Finding the biaxial strain in the (010) plane at which Ti2VWO8 (C2/m) reaches a target density

At which biaxial strain in the (010) plane does the density of Ti2VWO8 (C2/m) reach 5.774 g/cm³, within 0.006 g/cm³? Calculations with PBE in GPAW answer this. Calculations can be done at -0.5, 0, +0.5 and +1 % and at no other setting.

Starting at 0 %, the result is 5.814 g/cm³. It is known that stretching a crystal usually lowers its density. With the current value too high, the search continues at +1 %, which yields 5.738 g/cm³.

A linear estimate from the last two runs puts the target at about +0.53 %. The nearest available setting, +0.5 %, gives 5.776 g/cm³. With this value the target of 5.774 g/cm³ is met, and no further run is needed.